### Search for the pressure that gives MoC (WC type) the wanted density

The aim is to find the pressure at which MoC (WC type) has a density of 8.88 g/cm³ (within 0.01 g/cm³), using PBE calculations carried out with Quantum ESPRESSO. Only the settings 0, 2.5, 5 and 10 GPa were accessible in the calculations.

At 0 GPa, the initial value is 8.64 g/cm³.
It is known that pressure raises the density. With the current value too low, 5 GPa is chosen next and yields 8.76 g/cm³.
The linear estimate based on the last two runs is about 10.0 GPa. Running at the nearest available setting, 10 GPa, yields 8.88 g/cm³.
The result meets the target of 8.88 g/cm³ within the tolerance, which ends the search.

In the table that follows, each run mentioned above appears in the order in which it was performed.

```
pressure (GPa)  density (g/cm³)
0                          8.64
5                          8.76
10                         8.88
```